Which pressure gives Li2Te (antifluorite) the wanted elastic constant C12

I want to know at which pressure the elastic constant C12 of Li2Te (antifluorite) reaches 33.0 GPa, within 0.8 GPa. I answer this with PBEsol calculations in Quantum ESPRESSO 7.5. The available runs cover 0, 1.5, 3 and 4.5 GPa and nothing in between.

Starting at 0 GPa, I obtain 16.8 GPa. My first run used a setting at one end of the available range, and the value came out too low. That left only the settings on one side. I ran 1.5 GPa next, and it gave 22.3 GPa. Drawing a straight line through the last two results puts the target at about 4.4 GPa. At 4.5 GPa, the nearest setting I can use, the result is 33.0 GPa. This lies close enough to the target of 33.0 GPa, and I stopped after three runs.